For Sn2Pb3O7 (I4/mmm), we search for the pressure at which the lattice parameter a equals 4.04 Å within 0.01 Å. All runs use optB88-vdW in CP2K 2026.2. Only 0, 5, 10 and 15 GPa are available as settings for the runs.

The search begins at 0 GPa, which gives 4.15 Å. The current result is too high. We use the fact that pressure usually shortens the lattice parameters and choose 10 GPa as the next setting. This run gives 4.04 Å. This matches the target 4.04 Å within the tolerance, so no further run is needed. The search uses two runs.